For HfPdWSi (Pmmm), we look for the pressure that brings the volume per atom to 15.721 Å³, allowing a deviation of 0.040 Å³, and we do so by running PBE calculations in the unnamed plane-wave code. In answering this, we are restricted to the settings at which a run can be made, namely 0, 2.5, 5 and 10 GPa.

Our first run is made at 0 GPa and returns 16.141 Å³.

To correct a value that is too high, we use the fact that pressure lowers the volume per atom. It points to 5 GPa as the next setting, for which we find 15.732 Å³.

Since this is within the tolerance of the target, the search ends at this point.